## Target band gap for GaAs (zinc blende): search over strain along [001] under uniaxial stress

The question for GaAs (zinc blende) is which strain along [001] under uniaxial stress gives a band gap of 0.509 eV within 0.020 eV. Runs with SCAN in GPAW settle it. Only the settings 0, +1.5, +3 and +4.5 % can be computed, and the search is restricted to them.

Starting from 0 %, the calculation returns 0.753 eV. Run one was made at the edge of the available settings. Its value was too high, which leaves settings on one side only. Setting +3 % comes next and gives 0.562 eV.

A linear estimate from the last two runs puts the target near +3.8 %. We run at +4.5 %, the closest available setting, and obtain 0.452 eV. Between the neighbouring settings +3 % and +4.5 %, the result passes 0.509 eV, but neither setting lands within the tolerance. The best available is +3 %, which gives 0.562 eV. Interpolating linearly between the two results gives an estimate of about +3.7 %.